For AlGaIn2Se6 (R3), the volume per atom is to be brought to 24.53 Å³ within 0.02 Å³ by choosing the strain along [0001] under uniaxial stress. Runs use PBE in VASP. Calculations are limited to 0, +1, +2 and +3 %.

First run at 0 %: the result is 24.13 Å³. +1 % is tried next because the value so far is too low and stretching a crystal usually gives it more volume. The result is 24.26 Å³.

A straight line through the last two runs reaches the target at about +3.1 %. The nearest available setting, +3 %, gives 24.53 Å³. +3 % is the answer, with 24.53 Å³. In total the search used three runs.